# Screening crystals that contain zinc by band gap

We look for the crystal among 11 crystals that contain zinc whose band gap is 2.24 eV, within 0.10 eV, and calculate the band gap of one candidate at a time with HSE06@PBE in GPAW. Before these calculations, the crystal structures had been relaxed with PBEsol. Each candidate's mean atomic mass is known in advance, as the following table shows.

```
candidate          mean atomic mass (u)
ZnGa4CdO8 (F-43m)                    42
ZnCd3Se4 (P3m1)                      90
Zn2PI (P3m1)                         72
ZnCdSi2Se6 (R3)                      71
KZnSb (P6_3mc)                       75
Zn2Cd2SeS3 (Fmm2)                    66
MgZnCd2F8 (Immm)                     39
MgZn7Se8 (Pm)                        70
ZnIn4CdSe8 (C2)                      91
MgZn2GaInO6 (Pm)                     40
ZnCd3TeS3 (R3m)                      78
```

For crystals that contain zinc, earlier results link a higher mean atomic mass to a smaller band gap in most cases, and the search relies on this link.

First in line is Zn2PI, with a calculated band gap of 1.77 eV.

The result falls short of the target. We turn to a crystal with a lower mean atomic mass, Zn2Cd2SeS3 with 66 u, and obtain 2.23 eV.

This crystal fits the target of 2.24 eV, and the search concludes after two runs in total.